## Search among crystals of space group Pmmm that contain nickel for a target Young's modulus

The target is a Young's modulus of 340 GPa, within 6 GPa. The candidates are 17 crystals of space group Pmmm that contain nickel. Each run uses EAM in LAMMPS on one candidate. The table shows the mean nearest-neighbour distance for each candidate. These values were obtained in earlier calculations.

| candidate | mean nearest-neighbour distance (Å) |
|---|---|
| Fe2Co3Ni3 | 2.51 |
| CoNi8Pt3 | 2.53 |
| FeCoNi2Pt4 | 2.60 |
| Fe3Co2Ni7 | 2.50 |
| Fe4CoNiPt2 | 2.50 |
| FeCoNi2Pd2Pt2 | 2.60 |
| Co2Ni4PdPt | 2.54 |
| FeNi2 | 2.44 |
| Fe2CoNi | 2.51 |
| Fe2CoNi5 | 2.50 |
| Fe2CoNi2Pt3 | 2.54 |
| Co3Ni7PdPt | 2.49 |
| FeNi5 | 2.45 |
| Fe7Ni | 2.45 |
| CoNi2Pt | 2.49 |
| CoNiPdPt | 2.61 |
| NiPdPt2 | 2.63 |

Among crystals of space group Pmmm that contain nickel, a larger mean nearest-neighbour distance mostly goes with a lower Young's modulus. The search uses this to pick candidates.

A first calculation for Co3Ni7PdPt yields a Young's modulus of 177 GPa. This result is too low. A crystal with a smaller mean nearest-neighbour distance is therefore next. This is FeNi2, with a mean nearest-neighbour distance of 2.44 Å. It gives 342 GPa. This is within the tolerance. This crystal is the one sought.